## Tuning the band gap of Zn2SeS (P-4m2) through the biaxial strain in the (001) plane

The aim of this part of the work was to locate the biaxial strain in the (001) plane for which the band gap of Zn2SeS (P-4m2) equals 1.463 eV within a tolerance of 0.005 eV. The calculations were carried out with PBEsol in GPAW 26.7.0. Since runs are possible only at -1, 0, +1 and +2 %, the answer is restricted to these values.

The search started from 0 %, which gives a value of 1.560 eV. This value is too high, and since a single run does not show in which direction to proceed, a second calculation was performed at +1 %, giving 1.542 eV. The last step moved the value in the right direction but not far enough, so we continued to +2 %, which gives 1.462 eV. This value lies within the tolerance, so the search was complete after three runs.

The runs described above are summarized in the following table in the sequence in which they were made.

| strain (%) | band gap (eV) |
|---|---|
| 0 | 1.560 |
| 1 | 1.542 |
| 2 | 1.462 |